This section follows a search for the pressure that brings the maximum atomic spin moment of Nb5Mn5Si6 (P31m) to 3.492 μB, with a tolerance of 0.007 μB, based on r2SCAN runs in the unnamed plane-wave code. Runs are available at 0, 2, 4 and 6 GPa and at no other settings, which means the setting in question can only be one of these.

The search begins at 0 GPa, where the result is 3.572 μB. With the first run placed at an extreme setting and its result too high, the remaining choices all lay on one side of it. The search therefore continued with 4 GPa, and the result there was 3.508 μB. The last step went in the right direction but not far enough, so the next run goes further, to 6 GPa, and gives 3.473 μB. Although 3.492 μB falls between the results of the adjacent settings 4 GPa and 6 GPa, neither lies within the tolerance, so the search ends without a match. The best available setting is 4 GPa, giving 3.508 μB, and interpolating linearly between the two results gives about 4.9 GPa.